Among 11 crystals of three elements, the workflow seeks one with an effective electron mass within 0.04 mₑ of 0.44 mₑ, calculating the effective electron mass with revPBE in GPAW for one candidate at a time. The structures were relaxed beforehand with PBE.

From earlier calculations, the candidates have the following values of minimum direct gap:

| candidate | minimum direct gap (eV) |
|---|---|
| ZnAl2O4 (spinel) | 3.9 |
| Pb6TeSe5 (P3m1) | 0.9 |
| SiCO4 (C2) | 6.4 |
| Zr3HfS8 (I-42m) | 1.1 |
| TlClO4 (F-43m) | 4.7 |
| Mg2SO4 (P2/c) | 1.8 |
| SiGeS4 (P2_1) | 1.9 |
| LiMgP (Pnma) | 1.2 |
| HfTiO4 (Pc) | 2.9 |
| Be3HgO4 (I-42m) | 1.8 |
| BeSO4 (F-43m) | 6.3 |

Within crystals of three elements, candidates with a larger minimum direct gap have mostly shown a larger effective electron mass in earlier results, which directs the selection.

1. Starting with SiCO4, the result is 0.60 mₑ.
2. This is too high, so the next candidate has a smaller minimum direct gap: BeSO4, with 6.3 eV. It gives 0.45 mₑ.

This crystal is the one sought, and the search ends.